**A target bulk modulus among crystals of space group R3**

Here we search among 11 crystals of space group R3 for one with a bulk modulus of 186.1 GPa, within 4.0 GPa. Each candidate is calculated in turn with SevenNet-0 in SevenNet.

The following table summarises what earlier calculations tell us about the volume per atom of each candidate.

| candidate | volume per atom (Å³) |
|---|---|
| FeSnBi2O6 | 13.98 |
| Y3ScIn4O12 | 13.77 |
| ScTiAl2O6 | 9.98 |
| Ti3InO6 | 11.50 |
| Ti2FeNiO6 | 10.65 |
| Zn2SiSnO6 | 10.20 |
| YGaIn2O6 | 12.78 |
| ZnPdPb2O6 | 13.05 |
| LuSc3Al2Ga2O12 | 10.68 |
| Li2HfWO6 | 11.06 |
| HfZn2GeO6 | 10.85 |

For crystals of space group R3, earlier results suggest that the bulk modulus is mostly lower where the volume per atom is larger. We let this guide the search. We start with Li2HfWO6, which gives 120.0 GPa. To bring the result up, we choose ScTiAl2O6, whose volume per atom is smaller at 9.98 Å³. The calculation gives 185.0 GPa. Its value matches the target of 186.1 GPa within the tolerance, so this is the crystal the search was meant to find.